Exercise: at which biaxial strain in the (110) plane does the strain normal to the plane of TiCo2Ir (P4/mmm) reach −0.595 %, within 0.060 %? We answer this with calculations using PBEsol in Quantum ESPRESSO. The allowed settings are -1, -0.5, +0.5 and +1 %. We cannot run a calculation at any other setting.

The first setting is −1 %. The value there is 0.648 %. We have a value that is too high. It is known that a crystal that is stretched in a plane usually gets thinner across it. This points to −0.5 % as the next setting. That run gives 0.338 %.

The last two runs define a straight line. On it, the target lies at roughly +1.00 %. The closest setting we can use is +1 %, which gives −0.605 %. That is within the tolerance, and no further run is needed.

The next table sums up every run described above. The order is the order of the runs.

\begin{tabular}{lr}
\hline
strain (\%) & normal strain (\%) \\
\hline
-1 & 0.648 \\
-0.5 & 0.338 \\
1 & -0.605 \\
\hline
\end{tabular}